Goal: among 10 crystals that contain selenium, find one whose density is 6.04 g/cm³ within 0.10 g/cm³. Method: PET-OMat-S calculations in UPET, one candidate after another.

Below, the candidates are listed together with their mean atomic mass, which is known beforehand.

```
candidate,structure,mean atomic mass (u)
Sn2Pb3Se3S2,Cm,116
BiSbTe2Se,Imm2,133
Cs6ZnSe4,P6_3mc,107
MgZn3Se4,Pm-3m,67
Tl3AsSe4,I-43m,125
Ti2Pt2SeS7,Cm,66
Cd2Hg2SeS3,Pmm2,100
Ba5SeS4,C2/m,89
Mg5TeSe4,I-4m2,57
Cu2AuAsSeS3,Cm,72
```

Earlier results for crystals that contain selenium show that those with a higher mean atomic mass mostly have a higher density. This rule guides the choice of the next candidate. Candidate 1 is Mg5TeSe4, with a calculated density of 3.31 g/cm³. The value is short of the target, so a crystal with a higher mean atomic mass comes next. For Sn2Pb3Se3S2, with 116 u, the result is 6.82 g/cm³. From the last two results, a straight line points to a mean atomic mass near 103 u. Cd2Hg2SeS3 is nearest among those left, with 100 u, and gives 6.05 g/cm³. The result lies within the tolerance around the target, which makes this crystal the answer to the search.